Screening crystals of space group P6_3/mmc that contain carbon by shear modulus

The question here is which of 9 crystals of space group P6_3/mmc that contain carbon has a shear modulus of 135.8 GPa, within 3.0 GPa. We calculate the shear modulus one candidate at a time, with PBEsol in GPAW 26.7.0. Here is the mean nearest-neighbour distance for each candidate, as found in earlier calculations.

<table>
<tr><th>candidate</th><th>mean nearest-neighbour distance (Å)</th></tr>
<tr><td>TiNb2AlC2</td><td>2.27</td></tr>
<tr><td>Ti3SiC2</td><td>2.19</td></tr>
<tr><td>Ti3GaC2</td><td>2.21</td></tr>
<tr><td>ZrC</td><td>2.22</td></tr>
<tr><td>HfC</td><td>2.21</td></tr>
<tr><td>AlW3C2</td><td>2.23</td></tr>
<tr><td>ScAl3C3</td><td>2.06</td></tr>
<tr><td>TiAlMo2C2</td><td>2.22</td></tr>
<tr><td>C</td><td>1.54</td></tr>
</table>

Among crystals of space group P6_3/mmc that contain carbon, a larger mean nearest-neighbour distance has mostly gone with a lower shear modulus in earlier results, and the search uses this to choose candidates.

1. First up is Ti3SiC2. The calculation gives a shear modulus of 150.5 GPa.
2. That is too high, so we move to a crystal with a larger mean nearest-neighbour distance: Ti3GaC2, at 2.21 Å. It gives 135.2 GPa.

Ti3GaC2 comes out at 135.2 GPa, close enough to 135.8 GPa. That completes the search in two runs.